# A screen of crystals of space group C2/m by band gap

Among 8 crystals of space group C2/m, we seek one whose band gap is 1.7 eV within 0.1 eV, calculating candidates one by one with rev-vdW-DF2 in Quantum ESPRESSO 7.5. Before these calculations, the geometries were relaxed with PBE. Known values of mean atomic mass for the candidates are as follows.

| candidate | mean atomic mass (u) |
|---|---|
| NaPS3 | 30.0 |
| KPS3 | 33.3 |
| AgPS3 | 47.0 |
| InAg | 111.3 |
| ZrTa2Nb3N6 | 68.0 |
| TiO | 31.9 |
| SnO | 67.4 |
| LiPS3 | 26.8 |

Within crystals of space group C2/m, those with a higher mean atomic mass have mostly shown a smaller band gap in earlier results, and the selection follows this rule.

1. For InAg, the first candidate, the result is 0.0 eV.
2. A value that is too low calls for a lower mean atomic mass, so AgPS3, whose mean atomic mass is 47.0 u, is calculated next, giving 1.2 eV.
3. The value is too low, which points to a lower mean atomic mass. The next candidate, TiO at 31.9 u, gives 0.0 eV.
4. Contrary to the rule of thumb, TiO takes the value further from the target, which shows that the mean atomic mass alone does not decide it. The search goes on. With the result below the target, the search moves to a lower mean atomic mass and takes LiPS3 (26.8 u), which gives 1.7 eV.

This crystal is the one sought, which ends the search after four runs.